At which biaxial strain in the (001) plane does the volume per atom of Hf3Ni2Si3 (Cmcm) reach 14.683 Å³, within 0.010 Å³? I answer this with LDA calculations in the unnamed plane-wave code. Runs are available at 0, +0.5, +1 and +1.5 % and at no other setting.

I start at 0 % and get 14.495 Å³. The current result is too low. I use the fact that stretching a crystal usually gives it more volume to choose the side, and run +1 %. The result is 14.688 Å³. That is close enough to 14.683 Å³, and the search ends.